## Finding the strain along [0001] under uniaxial stress that gives AlIn2N3 (P-3m1) the right transverse strain

The question is which strain along [0001] under uniaxial stress gives AlIn2N3 (P-3m1) a transverse strain of -0.303 %, within a tolerance of 0.030 %. Each step is a calculation with PET-MAD-S 1.6, carried out in UPET 0.3.1. Because runs can only be performed at -2.4, -1.2, +1.2 and +2.4 %, the question comes down to choosing among these settings.

To begin with, a run at +1.2 % gives -0.195 %. It is known that a crystal that is stretched in one direction usually shrinks across it. Since the value found so far is too high, the search shifts accordingly to +2.4 %, where the result is -0.367 %. No available setting delivers the target of -0.303 % within the tolerance. It lies between the results of the neighbouring settings +1.2 % and +2.4 %, of which +2.4 % is closer at -0.367 %. Drawing a straight line between those two results suggests the target would be met at around +2.0 %.